**Finding the pressure that gives Al3GaB2N6 (P3m1) the wanted volume per atom**

At which pressure does the volume per atom of Al3GaB2N6 (P3m1) reach 8.79 Å³, within 0.03 Å³? To answer this I ran calculations with PBEsol in Quantum ESPRESSO 7.5. As it stands, we can compute results at 0, 4, 8 and 12 GPa and at no other settings.

The first run, at 12 GPa, gave 8.71 Å³. With the result too low, I relied on the fact that pressure lowers the volume per atom. That points towards 8 GPa, which gave 8.84 Å³. No setting meets the requirement. The target of 8.79 Å³ lies between the results for 8 GPa and 12 GPa, which are neighbouring settings, but neither result is within the tolerance. The closer of the two is 8 GPa, with 8.84 Å³. A straight line between the two results reaches 8.79 Å³ at about 9.5 GPa.